Which of 12 crystals of space group C222 has a Debye temperature of 454.02 K, within 20.00 K? The candidates are calculated one by one with MACE-MPA-0 in MACE. The table below gives, for each candidate, the volume per atom from earlier calculations.

```
candidate    volume per atom (Å³)
MnFe2Ni5                    11.46
AuPdBi4Sb4                  28.21
Al8CuAg3                    17.18
Hf2WMoSi8                   14.83
WMo2Si6                     13.44
V2Zn5Al                     14.50
Zr3TiO8                     14.19
CoAgSn8                     24.36
AgAuBi8                     30.46
Hf2NbVO8                    13.65
Ti2MoSi4Ge2                 14.50
Ti2WGe6                     15.78
```

Earlier results for crystals of space group C222 show that those with a larger volume per atom mostly have a lower Debye temperature. This guides the choice of candidates.

1. Starting with CoAgSn8, the calculation gives a Debye temperature of 163.60 K.
2. The result lies below the target. Moving to a smaller volume per atom, the next candidate is Hf2WMoSi8, at 14.83 Å³, and it gives 494.16 K.
3. A straight line through the last two results puts the target at a volume per atom of about 15.99 Å³. Of those left, Ti2WGe6 comes nearest (15.78 Å³), and it gives 452.60 K.

This crystal is the one looked for, and no further candidates need to be examined.